SiO2 (rutile): strain along [110] under uniaxial stress required for a given isotopically pure lattice thermal conductivity at 300 K

For SiO2 (rutile), the strain along [110] under uniaxial stress giving an isotopically pure lattice thermal conductivity at 300 K of 68.91 W/(m K), to within 2.00 W/(m K), was sought through a series of calculations with PBEsol in VASP. The available settings were limited to -2, -1, 0, +1 and +2 %, and no runs were made at other values.

The search began at 0 %, where the calculation gave 86.71 W/(m K). The value lay above the target. Since a single run gave no direction, a second was made at -1 %, giving 93.05 W/(m K). From the last two runs, a linear estimate placed the target at roughly +2.8 %. The nearest setting available was +2 %, which gave 67.66 W/(m K). The target of 68.91 W/(m K) was thereby met within the tolerance, and the search ended after three runs.